Calculations with LDA, performed in GPAW, are used to locate the pressure at which ScAlGa2N4 (P3m1) has a minimum direct gap of 3.01 eV, within 0.03 eV. Relaxation of the crystal structures preceded these calculations and was carried out with PBE. Within this study, a crystal can be computed at 0, 4, 8 and 16 GPa only.

The search begins at 4 GPa, where the result is 2.59 eV. Too low, then, though one run cannot tell which way to adjust. A second run at 8 GPa produces 2.73 eV. A straight line through the previous two results meets the target at approximately 16.0 GPa. Running at the nearest available setting, 16 GPa, gives 3.00 eV. The value is acceptably close to 3.01 eV, and no further runs are required.